## Selection from crystals that contain antimony by effective electron mass

To find which of 12 crystals that contain antimony reaches an effective electron mass of 0.361 mₑ within 0.010 mₑ, the effective electron mass is calculated for one candidate after another with r2SCAN in the unnamed code.

Previously calculated band gap for each candidate:

```
candidate	structure	band gap (eV)
Li2NbSbO6	P4/m	2.283
AlGa2InSbAs3	Cm	0.720
BaSr3Sb2O	I4mm	1.153
AlGaSbP	I-4m2	0.714
K2GeSnSb2	P3m1	0.301
Ga4GeSb2Te	I-42m	0.486
Li2YSbTeSe3	Pm	1.257
Al3InSb2P2	R3m	0.897
AlGaSbAs	Cm	0.675
K2LiSbI6	Fm-3m	1.962
K2AgSbCl6	Fm-3m	1.578
Ga3InSbP3	R3m	0.555
```

In earlier results for crystals that contain antimony, the effective electron mass is mostly larger when the band gap is larger. This is used to choose the next candidate.

The first candidate is AlGaSbP, with a calculated effective electron mass of 0.134 mₑ. Since the value is below the target, a candidate with a larger band gap follows: K2LiSbI6, at 1.962 eV. Result: 0.362 mₑ. This is the crystal that was looked for, after two runs.